Picking one of the crystals that contain titanium by its formation energy

Goal: find, among 11 crystals that contain titanium, one with a formation energy of -1.4126 eV/atom (±0.0600 eV/atom). Each candidate is calculated in turn with r2SCAN in the unnamed plane-wave code. Here are the candidates with their volume per atom, taken from earlier calculations:

```
candidate    structure  volume per atom (Å³)
Ti6CN5            Cmmm                  9.58
Zr2TiO6          P-3m1                 10.40
TiAl5Ir         P4/mmm                 16.13
TiNb3N4           Pmm2                 10.37
ScTi3Al12         P4mm                 15.97
ZrTi2VN4          C2/m                 10.14
Ti2SiGe           Cmmm                 15.20
TiPbBi2O6         Pmm2                 17.13
Ti3Co3SiGe2        P-6                 13.22
TiAl2Rh         P4/mmm                 14.72
Ti3Cu            Pm-3n                 15.36
```

Earlier results for crystals that contain titanium show that a larger volume per atom mostly goes with a higher formation energy, which guides the choice here.

First candidate TiAl2Rh, result -0.6873 eV/atom.

Above the target. A smaller volume per atom is tried with Ti3Co3SiGe2 (13.22 Å³), which gives -0.6117 eV/atom.

The result of Ti3Co3SiGe2 moved away from the target, so the volume per atom is only part of the picture. Since the value is too high, the next candidate is TiNb3N4, whose volume per atom is smaller (10.37 Å³). Result: -1.4377 eV/atom.

So this one matches -1.4126 eV/atom, and the search ends here.